Selecting by minimum optical phonon frequency among crystals with the hcp structure

The task is to identify, from 11 crystals with the hcp structure, a crystal whose minimum optical phonon frequency equals 25 cm⁻¹ within 5 cm⁻¹. I proceed candidate by candidate, calculating the minimum optical phonon frequency with PET-OMAD-S in UPET 0.3.1.

From earlier calculations, the mean nearest-neighbour distance of each candidate is already known. I list these values in the following table.

```
candidate  mean nearest-neighbour distance (Å)
Fe                                      2.3785
Ir                                      2.7064
Mg                                      3.1600
Lu                                      3.3526
Ta                                      2.9218
Ti                                      2.8393
Rb                                      4.9540
Cd                                      2.9556
Os                                      2.6676
Rh                                      2.6636
Tc                                      2.6878
```

In earlier results for crystals with the hcp structure, the mean nearest-neighbour distance and the minimum optical phonon frequency have mostly moved in opposite directions, a larger mean nearest-neighbour distance going with a lower minimum optical phonon frequency. I follow this trend in picking the next candidate. A first calculation, for Mg, gives 127 cm⁻¹. The result is above the target. Moving to a larger mean nearest-neighbour distance, I took Rb, at 4.9540 Å, which gives 24 cm⁻¹. This crystal is the one sought, and two runs were enough to find it.